**B4PN3 (Cm) and its minimum direct gap: a scan of biaxial strain in the (001) plane**

At which biaxial strain in the (001) plane does the minimum direct gap of B4PN3 (Cm) come to 2.28 eV, within 0.02 eV? Calculations with optB88-vdW, run in VASP, are used to find out. These calculations start from structures that had already been relaxed with PBEsol. Calculations are available only at -1.5, -0.75, 0, +0.75 and +1.5 %.

The initial calculation, at 0 %, returns 2.15 eV. The result falls short of the target, and a second point is needed to see which way to go. At +0.75 % the value is 2.23 eV. The last two runs, joined by a straight line, reach the target at approximately +1.22 %. The next run is therefore at +1.5 %, which gives 2.29 eV. This meets the target within the tolerance, so the search is complete after three runs.